We require a crystal, from 12 crystals of space group R3, whose elastic constant C11 is 263.74 GPa (tolerance 8.00 GPa). Each candidate is calculated in turn with UPET at the PET-OMat-S level. Previous calculations provide the volume per atom for each candidate, as follows.

```
candidate   volume per atom (Å³)
InFe3O6                    11.21
NbMn2AlS6                  18.20
LaFe2SbO6                  12.75
Si11Ge                     20.65
TiRu2BiO6                  12.03
NaLiHfWO6                  11.85
MnFeCo6Si8                 10.97
ZrTi2MnO6                  11.52
Sc2FeCoO6                  10.65
Ga3In3WO12                 11.80
CdCo2SnO6                  10.92
Ti4Si3Ge                   15.53
```

For crystals of space group R3, previous results indicate that the elastic constant C11 is mostly lower where the volume per atom is larger. The choice of the next candidate follows this trend. First candidate: NbMn2AlS6, giving an elastic constant C11 of 65.12 GPa. Next comes MnFeCo6Si8, chosen for its smaller volume per atom of 10.97 Å³ because the last result was too low, and it yields 366.83 GPa. The last two results, joined by a straight line, point to a volume per atom of about 13.44 Å³. LaFe2SbO6, with 12.75 Å³, is the closest remaining candidate and gives 218.00 GPa. From the last two results, a linear estimate puts the target at a volume per atom of roughly 12.20 Å³. Among those left, TiRu2BiO6 is nearest with 12.03 Å³. It yielded 211.77 GPa. The result for TiRu2BiO6 moved away from the target, contrary to the rule of thumb, so the volume per atom is not the only factor at work. Next comes InFe3O6, chosen for its smaller volume per atom of 11.21 Å³ because the last result was too low, and it yields 293.74 GPa. The straight line through the two latest results meets the target at a volume per atom of about 11.51 Å³. Among the remaining crystals ZrTi2MnO6, with 11.52 Å³, is closest, and its result is 268.36 GPa. ZrTi2MnO6 gives 268.36 GPa, which satisfies the target. In total, six runs were needed.